### Adjusting strain along [010] under uniaxial stress to obtain a given volume per atom for Zr6HfTiN8 (P2/m)

Calculations with r2SCAN, run in VASP, are used to locate the strain along [010] under uniaxial stress at which the volume per atom of Zr6HfTiN8 (P2/m) comes to 11.704 Å³, with a tolerance of 0.020 Å³. Calculations are available at -3, -1.5, 0, +1.5 and +3 % and at no other settings.

Starting at -3 % gives a value of 11.539 Å³.

It is known that stretching a crystal usually gives it more volume. Given a value that is too low, the search turns to 0 %, where the result is 11.707 Å³.

That is close enough to the target of 11.704 Å³, so no further run is needed.

By interpolation between the runs, a value of exactly 11.704 Å³ lies at about -0.05 %.